## Search over strain along [100] under uniaxial stress for a chosen minimum direct gap of CaSO4 (Cmcm)

The question was at which strain along [100] under uniaxial stress the minimum direct gap of CaSO4 (Cmcm) would be 6.659 eV, with a tolerance of 0.006 eV. It was answered by runs with LDA in CP2K 2026.2. The runs were restricted to the following settings: -1.6, -0.8, 0, +0.8 and +1.6 %.

A first calculation at 0 % yielded 6.624 eV. With the result too low and no direction yet known, the next run was placed at −0.8 %. It gave 6.656 eV. This lay within the tolerance, and no further settings were tried.